Here we search for the pressure that brings the minimum direct gap of Bi2Te2S (R3m) to 0.483 eV, to within 0.006 eV. Each trial is a calculation with PBE+D3(BJ) in Quantum ESPRESSO 7.5. Only 0, 1.5, 3 and 4.5 GPa are available as settings for the runs, and any answer must be chosen from among them.

At 0 GPa, the starting point of the search, the result is 0.585 eV. Since the first run sat at the edge of the available settings and its value was too high, all remaining candidates lie on one side. Of these, 3 GPa comes next, and it gives 0.487 eV. The result lies within the tolerance, which means the search is finished. Reaching 0.483 eV took two runs.